## Picking out one of the crystals that contain sulfur by its minimum direct gap

The goal is a minimum direct gap of 0.305 eV, with a tolerance of 0.060 eV, among 15 crystals that contain sulfur. We work through them one by one with PBE calculations in FLEUR MaX-R8.1.

What we already know for every candidate is the mean atomic mass, listed here.

```
candidate          mean atomic mass (u)
CdZnS2 (R3m)                         60
ScAl2GaS6 (R3)                       36
Pb4SeS3 (R-3m)                      125
ZnTl2SiS4 (C2/m)                     79
LiTi2SbS6 (R3)                       42
Pb4Se3S (Pm-3m)                     137
InS (Pnnm)                           73
NaBiS2 (R-3m)                        74
ZnPbS2 (R-3m)                        84
PtS (P4_2/m)                        114
Zn2CdHgS4 (P3m1)                     72
Ge2Sn2Te3S (Cm)                     100
TlBiS2 (R-3m)                       119
Li5CuSO2 (P4/mmm)                    18
MgCdS2 (R3m)                         50
```

Earlier results for crystals that contain sulfur show that those with a higher mean atomic mass mostly have a smaller minimum direct gap. That gives us a way to choose the next candidate.

For the first run we take TlBiS2 and get 0.501 eV. The result is above the target, so we pick a crystal with a higher mean atomic mass, namely Pb4SeS3 at 125 u, and get 0.476 eV. Since that's too high, we look for a higher mean atomic mass. For Pb4Se3S the mean atomic mass is 137 u, and the result is 0.327 eV. That is within the tolerance, so this crystal is the one we were looking for, found after three runs.